# Finding the strain along [0001] under uniaxial stress that gives CrCuS2 (R-3m) the wanted mean nearest-neighbour distance

We're searching for the strain along [0001] under uniaxial stress that gives CrCuS2 (R-3m) a mean nearest-neighbour distance of 2.153 Å, plus or minus 0.001 Å, by running PBEsol in VASP at several settings. The set of possible runs is limited to -3, -2, -1 and 0 %.

At 0 %, the first calculation comes out at 2.183 Å. The value so far is too high. We know that stretching a crystal usually moves its atoms apart, so the next setting should lie on the side that corrects this. That points to −1 %, which gives 2.173 Å. A linear estimate from the last two points puts the target near −3.0 %. So we go to −3 %, the closest available setting, and get 2.153 Å. This is close enough to the target of 2.153 Å, and we can stop.